In this section, the pressure was sought at which the volume per atom of VGaO4 (Cmmm) reached 9.76 Å³ to within 0.04 Å³. The runs were made with PBE in VASP 6.6.1. No settings other than 0, 5, 10 and 15 GPa could be used for the runs.

The first run, at 0 GPa, gave 10.27 Å³. The value obtained so far was too high. Since pressure lowers the volume per atom, the next run used 5 GPa, which gave 9.98 Å³. By a linear estimate through the last two points, the target lay at about 8.8 GPa. At 10 GPa, the nearest setting that could be used, the result was 9.75 Å³. This lay within the tolerance of the target, and the search ended there after three runs.